Search among crystals that contain sodium for a specified formation energy

Question: which of 11 crystals that contain sodium has a formation energy of -0.479 eV/atom, within 0.090 eV/atom? The formation energy is calculated for one candidate at a time with PBEsol in VASP 6.6.1. Known values of mean atomic mass for all candidates are given in the following table.

```
candidate           mean atomic mass (u)
Na4AgBr2Cl3 (Immm)                    47
NaGaSe2 (I-42d)                       63
Na4Fe4As3P (Pmm2)                     48
Na6Te5O (P31m)                        66
NaBiSe2 (R3m)                         97
Na3LiCu4O4 (Imm2)                     33
NaSnS2 (R-3m)                         51
NaLiTe (P4/nmm)                       53
NaLi2N3O6 (Imm2)                      15
Na2TaNbO6 (R-3)                       42
NaLiTaNbO6 (R3)                       40
```

Guided by earlier results for crystals that contain sodium, where a higher mean atomic mass mostly came with a higher formation energy, the search picks candidates accordingly.

1. Starting with NaGaSe2 gives a formation energy of -0.824 eV/atom.
2. Since the result falls short, Na6Te5O is chosen for its higher mean atomic mass of 66 u. Result: -0.727 eV/atom.
3. Too low. Moving to a higher mean atomic mass, the next candidate is NaBiSe2 (97 u), which gives -0.513 eV/atom.

Result within tolerance: NaBiSe2, with -0.513 eV/atom. Runs made: three runs.